For Zr2HfTi2N5 (R3m), the question is at which biaxial strain in the (0001) plane the volume per atom reaches 11.144 Å³, within 0.020 Å³. Calculations with r2SCAN in the unnamed plane-wave code answer it one run at a time. It helps to keep in mind that the calculations cover just 0, +0.8, +1.6 and +2.4 %, and nothing beyond these settings.

Starting at +0.8 %, the calculation returns 11.078 Å³. The value so far is too low. Since stretching a crystal usually gives it more volume, the next setting to try is +2.4 %, on the side this points to. It gives 11.293 Å³.

A linear estimate from the last two runs puts the target near +1.29 %. The nearest setting we can use is +1.6 %, and it yields 11.185 Å³. The search ends without a match. Between +0.8 % and +1.6 %, which sit next to each other among the available settings, the result passes through 11.144 Å³, but neither run lands close enough. Of the two, +1.6 % comes nearest, at 11.185 Å³. Interpolating in a straight line suggests the target would be reached at about +1.29 %.